This search looks for the strain along [0001] under uniaxial stress at which the maximum zone-centre phonon frequency without LO shift of GeTe (R3m) comes to 131 cm⁻¹, within 1 cm⁻¹, using PBEsol in VASP. We can run calculations only at -1.2, 0, +1.2 and +2.4 %.

The first run, at 0 %, gives 124 cm⁻¹. To find the direction after a result below the target, we run at +2.4 % and obtain 134 cm⁻¹. A linear estimate from the last two runs puts the target near +1.7 %. We run at +1.2 %, the closest available setting, and obtain 129 cm⁻¹. Both neighbouring settings, +1.2 % and +2.4 %, miss the tolerance, although their results lie on either side of the target of 131 cm⁻¹. Of the two, +1.2 % is closer, with 129 cm⁻¹. A linear estimate puts the target at about +1.7 %.